# Finding the biaxial strain in the (001) plane that gives HfMoS4 (Pm) a target density

This workflow looks for the biaxial strain in the (001) plane that brings the density of HfMoS4 (Pm) to 5.86 g/cm³, with a tolerance of 0.02 g/cm³. The calculations use PBE+D3(BJ) in GPAW. Only the settings -2, -1, 0, +1 and +2 % can be computed.

A first run is made at 0 %. It gives 5.93 g/cm³. The current result is too high. Since stretching a crystal usually lowers its density, the next setting is chosen on the side that corrects this, which is +1 %. It gives 5.85 g/cm³. This value matches 5.86 g/cm³ within the tolerance, which ends the search. From an interpolation between the calculated runs, the value of exactly 5.86 g/cm³ corresponds to about +0.87 %.